A target density of states near the Fermi level in films that contain selenium

Which of these 13 films that contain selenium has a density of states near the Fermi level of 0.54 states/eV per atom, within 0.02 states/eV per atom? We'll check them one by one, using PBE in GPAW.

The table below shows the mean nearest-neighbour distance for each candidate. We have these from earlier calculations.

\begin{tabular}{lrrr}
\hline
candidate & crystal structure & film & mean nearest-neighbour distance (Å) \\
\hline
PdTeSe(010) & P2\_1/c & 12.8 Å & 2.597 \\
CuSe2(010) & Pnnm & 18.7 Å & 2.434 \\
GaSe(10-10) & NiAs type & 9.8 Å & 2.695 \\
AlGeAsSe(110) & P4/mmm & 11.0 Å & 2.594 \\
CuSeS(100) & Pca2\_1 & 12.0 Å & 2.284 \\
PtTeSe(11-20) & P3m1 & 9.8 Å & 2.530 \\
InSe(110) & rock salt & 4.2 Å & 2.783 \\
FeAuSe2(11-20) & R3m & 4.1 Å & 2.427 \\
MgCu2SnSe4(100) & C2/m & 19.0 Å & 2.559 \\
AgTe2Se(100) & I4/mmm & 8.8 Å & 2.831 \\
Pt2TeSe2S(010) & Cm & 7.6 Å & 2.453 \\
CoPdSeO(11-20) & R3m & 7.9 Å & 2.034 \\
PdSe2(001) & Pa-3 & 12.5 Å & 2.479 \\
\hline
\end{tabular}

We look at earlier results for films that contain selenium. Those with a larger mean nearest-neighbour distance mostly show a lower density of states near the Fermi level. So we choose with that in mind. Let's begin with GaSe(10-10). We get 0.30 states/eV per atom. Below target. Next is Pt2TeSe2S(010), whose mean nearest-neighbour distance is smaller, at 2.453 Å. We get 0.55 states/eV per atom. That matches 0.54 states/eV per atom. This is the one. It took two runs.